Calculations with Quantum ESPRESSO 7.5 at the PBEsol level were carried out candidate by candidate to find which of 15 crystals of space group P-3m1 that contain oxygen has a density of states near the Fermi level of 0.48 states/eV per atom within 0.02 states/eV per atom.

The following table collects the mean nearest-neighbour distances of the candidates, which are known from earlier calculations.

```
candidate  mean nearest-neighbour distance (Å)
Ti2O3                                    1.989
GaTlAg2O4                                2.076
Hf2NbO6                                  2.160
Mn2CdGeO6                                1.928
ZnCu2SnO4                                1.884
Ti3SbO2                                  2.249
CdCo2SiO6                                1.875
CuAuO2                                   2.130
Na2CuO2                                  2.196
Ti3PO2                                   2.191
HfTa2O6                                  2.122
Ti3NO2                                   2.091
CdCu2SiO4                                1.883
Ti3AsO2                                  2.202
AgAuO2                                   2.292
```

The choice among the candidates is guided by earlier results for crystals of space group P-3m1 that contain oxygen, in which a larger mean nearest-neighbour distance mostly came with a higher density of states near the Fermi level.

A first calculation for ZnCu2SnO4 gives 0.59 states/eV per atom.

The value lies above the target, and the next candidate, CdCo2SiO6, has a smaller mean nearest-neighbour distance of 1.875 Å. It yields 0.49 states/eV per atom.

Since this lies within the tolerance, this crystal is the one that was looked for, and two runs were needed in all.